Calculations with PBEsol in VASP are used to find the biaxial strain in the (001) plane at which the mean nearest-neighbour distance of MgGa2GeN4 (I-4) equals 1.926 Å within 0.001 Å. Only the settings -0.75, 0, +0.75 and +1.5 % are available for calculation, and no values in between can be run.

The search begins at 0 %, with a result of 1.919 Å. It is known that stretching a crystal usually moves its atoms apart. Because the current value is too low, the next run used +1.5 % and obtained 1.927 Å. Since the result is within the tolerance, the search ends. An exact 1.926 Å would lie at roughly +1.312 %, interpolating between the runs.